## Search over strain along [100] under uniaxial stress for a chosen transverse strain of Sr2VSbO6 (Pm)

At which strain along [100] under uniaxial stress does the transverse strain of Sr2VSbO6 (Pm) come to -0.4 %, within 0.1 %? This was answered with PBE calculations in VASP. Runs were possible only at -2, -1, +1 and +2 %.

A first calculation at +2 % returned -0.7 %.

It is known that a crystal that is stretched in one direction usually shrinks across it. Because the current value was too low, +1 % was chosen next. It gave -0.4 %. The tolerance was met at this point, and the search for -0.4 % was complete.